Which of 13 crystals that contain oxygen has a band gap of 5.43 eV, within 0.20 eV? To answer this, the band gap is calculated for one candidate at a time with r2SCAN-L in VASP.

For each candidate, the mean nearest-neighbour distance is known from earlier calculations and is given here.

| candidate | mean nearest-neighbour distance (Å) |
|---|---|
| MgSnO3 (Cmcm) | 2.0653 |
| SbNO (I2_12_12_1) | 1.9497 |
| SiSn3O8 (P3) | 1.8017 |
| Li3VO4 (I-42m) | 1.8116 |
| SiO2 (P6_322) | 1.6075 |
| Si3SnO8 (P3) | 1.6368 |
| AsNO (I2_12_12_1) | 1.7587 |
| AlWO4 (Cmmm) | 1.8969 |
| PNO (I2_12_12_1) | 1.5771 |
| TiO (P-62m) | 2.0140 |
| SrSnO3 (R-3c) | 2.1560 |
| MgCuO2 (P4/mmm) | 2.0924 |
| CdO (rock salt) | 2.3703 |

For crystals that contain oxygen, earlier results indicate that the band gap is mostly smaller where the mean nearest-neighbour distance is larger. This trend guides the choice.

As a starting point, Si3SnO8 is calculated, giving a band gap of 3.67 eV. Too low a result leads to PNO, a candidate with a smaller mean nearest-neighbour distance (1.5771 Å). The calculation gives 5.40 eV. In total two runs were needed to find the crystal that was looked for.